Calculations with PBE, run in VASP, are used to find the biaxial strain in the (001) plane that brings the volume per atom of PtBiTe (P2_13) to 26.13 Å³, allowing 0.02 Å³ either way. The calculations can only be run at a fixed set of settings, however: -0.5, 0, +0.5 and +1 %.

The opening run is made at 0 % and returns 25.83 Å³. So far the value is too low. Since stretching a crystal usually gives it more volume, the next setting to try is +0.5 %, which gives 25.98 Å³.

The linear estimate from the two latest runs is about +1.00 %. Running at +1 %, the nearest possible setting, gives 26.13 Å³. Close enough to the target of 26.13 Å³, that result ends the search.

Here, for completeness, are all the calculations in the order they were done.

```
strain (%)	volume per atom (Å³)
0	25.83
0.5	25.98
1	26.13
```